### Strain along [010] under uniaxial stress as a means of setting the density of Re3B (Cmcm)

Calculations with PET-OMat-S in UPET are used to locate the strain along [010] under uniaxial stress at which the density of Re3B (Cmcm) reaches 18.60 g/cm³ to within 0.01 g/cm³. Runs are limited to 0, +1, +2 and +3 %, and no intermediate settings are available.

A first calculation is made at 0 % and gives 18.78 g/cm³. So far the value is too high. It is known that stretching a crystal usually lowers its density. The search therefore moves to +1 %, which gives 18.73 g/cm³.

A linear estimate from the last two results places the target near +3.6 %. We therefore run at +3 %, the closest available setting, and obtain 18.60 g/cm³. With this, the target of 18.60 g/cm³ is met within the tolerance, and the search stops here.